Searching films with (0001) faces for a chosen surface energy

To find which of 15 films with (0001) faces reaches a surface energy of 1.5 J/m², to within 0.1 J/m², the candidates go through PET-OMat-S calculations in UPET one at a time.

From earlier calculations, the mean nearest-neighbour distance of each candidate is already known:

```
candidate      crystal structure    film  mean nearest-neighbour distance (Å)
AlCu4(0001)                 R-3m  10.4 Å                                2.545
MoSi2(0001)               P6_222   8.8 Å                                2.512
In2Pt3(0001)            P6_3/mmc  20.6 Å                                2.763
CrSi2(0001)               P6_222   8.5 Å                                2.418
NbSi2(0001)               P6_222   8.8 Å                                2.563
SiO2(0001)                P3_121   7.3 Å                                1.592
GaInO3(0001)                 R-3  19.1 Å                                2.012
MnFe2(0001)                P-3m1   4.8 Å                                2.289
Li2MgPb(0001)           P6_3/mmc  13.0 Å                                2.862
Ti3Se4(0001)              P6_3/m   8.9 Å                                2.503
ScAu3(0001)             P6_3/mmc   9.6 Å                                2.873
GeO2(0001)                P3_121   5.7 Å                                1.712
Te(0001)                  P3_121  11.9 Å                                3.092
Os(0001)                     hcp  13.0 Å                                2.655
Mn3Sn(0001)             P6_3/mmc   6.5 Å                                2.635
```

Within films with (0001) faces, earlier results link a larger mean nearest-neighbour distance to a lower surface energy in most cases. That link steers the choice.

1. Calculated first, Te(0001) yields a surface energy of 0.3 J/m².
2. The value falls short, which calls for a smaller mean nearest-neighbour distance. Next comes Ti3Se4(0001), with 2.503 Å, and it yields 0.7 J/m².
3. The value is below the target, so the next choice is GaInO3(0001), with a smaller mean nearest-neighbour distance of 2.012 Å, and it gives 1.0 J/m².
4. That is too low, so the next candidate should have a smaller mean nearest-neighbour distance: GeO2(0001), at 1.712 Å. It gives 1.5 J/m².

After four runs, GeO2(0001) delivers 1.5 J/m², which meets the target of 1.5 J/m².